Searching crystals of space group P-43m that contain tellurium for a target band gap

The task is to find which of 16 crystals of space group P-43m that contain tellurium has a band gap of 1.3 eV, to within 0.1 eV. We work through the candidates one by one. The calculations use r2SCAN in the unnamed code.

We already know the mean atomic mass for all candidates. The table shows these values.

```
candidate  mean atomic mass (u)
Zn3HgTe4                  113.4
Zn3CdTe4                  102.4
Zn4Te3S                    84.5
Y4Sb2Te3                  109.1
Na3VTe4                    78.8
Mg3CdTe4                   87.0
MgHg3Te4                  142.1
Y4P2Te3                    88.9
Mg3BeTe4                   74.0
Hg4TeSe3                  145.9
Cd3HgTe4                  131.0
VAg3Te4                   110.6
MnCd3Te4                  112.8
Mg3ZnTe4                   81.1
Mn3CdTe4                   98.5
ZnHg3Te4                  147.2
```

I used a trend from earlier results for crystals of space group P-43m that contain tellurium. In these, a higher mean atomic mass mostly comes with a smaller band gap. The search begins with Mg3BeTe4. Its band gap is 2.9 eV. This is too high. So we pick a crystal with a higher mean atomic mass: Zn3HgTe4, with 113.4 u. It gives 1.1 eV. A linear estimate from the last two results gives a mean atomic mass of about 109.0 u. Y4Sb2Te3 is the closest of the remaining candidates, with 109.1 u. It gives 0.2 eV. For Y4Sb2Te3, the result went the wrong way. The rule of thumb does not hold here. The mean atomic mass alone does not decide the result. The search goes on. Since the result is too low, we look for a lower mean atomic mass. Na3VTe4 has 78.8 u. Its result is 1.3 eV. This is within the tolerance. So this crystal is the one, found after four runs.